Among 9 films that contain silver, we look for one with a surface energy of 0.42 J/m², within 0.03 J/m². We calculate candidates one by one with r2SCAN in the unnamed code. Earlier calculations give the mean nearest-neighbour distance of each candidate:

```
candidate        crystal structure    film  mean nearest-neighbour distance (Å)
BeAg2SnSe4(100)                I-4   5.9 Å                                2.372
Ag4TeSe5(110)                 I4/m  12.3 Å                                2.685
Ag3Au2(0001)                  R-3m  11.8 Å                                2.896
KAgSiO3(001)                  C2/c  10.0 Å                                1.862
Zr2Ag(001)                  I4/mmm  11.9 Å                                2.999
InAgSe2(100)                P4/nmm   7.8 Å                                2.624
Ag2GeTeS2(010)                Imm2   5.9 Å                                2.354
Ag2SnSeS2(100)              Cmc2_1  18.3 Å                                2.445
Al5Ag(001)                    P2/m  20.8 Å                                2.810
```

Earlier results for films that contain silver show that those with a larger mean nearest-neighbour distance mostly have a higher surface energy. We use this to guide the choice. First we calculate Ag3Au2(0001), which gives a surface energy of 1.06 J/m². Since the value lies above the target, we move to a smaller mean nearest-neighbour distance and take InAgSe2(100), at 2.624 Å. It yields 0.41 J/m². With this crystal the search is complete after two runs, since it is the one we are looking for.